Finding the strain along [0001] under uniaxial stress that gives HfMn6Sn6 (P6/mmm) a chosen uniaxial stress

Question: at which strain along [0001] under uniaxial stress does the uniaxial stress of HfMn6Sn6 (P6/mmm) reach −3.1 GPa, within 0.3 GPa? Calculations with PET-OMat-S in UPET 0.3.1 answer it. Runs are possible only at the following settings: -1.5, -0.75, +0.75 and +1.5 %.

At −0.75 % the first run gives −1.5 GPa. So far the value is too high, and more stretching needs more tensile stress. Hence the next run uses −1.5 %. Result: −3.2 GPa. The result is close enough to −3.1 GPa, and the search is complete after two runs.